NiPb3P4 (I-42m): setting the in-plane stress by means of biaxial strain in the (100) plane

The biaxial strain in the (100) plane is varied until the in-plane stress of NiPb3P4 (I-42m) equals -0.534 GPa to within 0.050 GPa. Each run is a calculation with MACE-MPA-0 in MACE. Runs can be carried out at -2, -1, +1 and +2 % only.

An initial calculation at -1 % yields -0.219 GPa.

The present value is too high. As more stretching needs more tensile stress, the appropriate next setting is -2 %. The calculation at this setting gives -0.504 GPa.

This result is within the tolerance, and the search ends after two runs.